We want the pressure that brings the lattice parameter b of B6AsN5 (Cm) to 2.656 Å, give or take 0.002 Å. Calculations with r2SCAN, run in the unnamed code, are used to find it. We can run at 0, 4, 8 and 12 GPa and at no other settings.

Starting at 0 GPa, the result is 2.687 Å. Because pressure usually shortens the lattice parameters, and the current value is too high, 8 GPa is the setting to try next. It gives 2.665 Å.

By a linear estimate the target sits at about 11.3 GPa, so the next run is at the nearest available setting, 12 GPa. Result: 2.655 Å. Inside the tolerance, so no further runs are needed. Three runs in all.